Calculations with EAM in LAMMPS 22 Jul 2025 were used to find the strain along [010] under uniaxial stress at which the density of AgW3 (P2/m) came to 16.358 g/cm³, to within 0.010 g/cm³. Runs were available for -3, -2, -1 and 0 %, and only for these.

The run at -2 % came first and yielded 16.496 g/cm³. The value so far was too high. Because stretching a crystal usually lowers its density, the next run used 0 %, which gave 16.362 g/cm³. At 0 % the value was 16.362 g/cm³, close enough to 16.358 g/cm³ to end the search.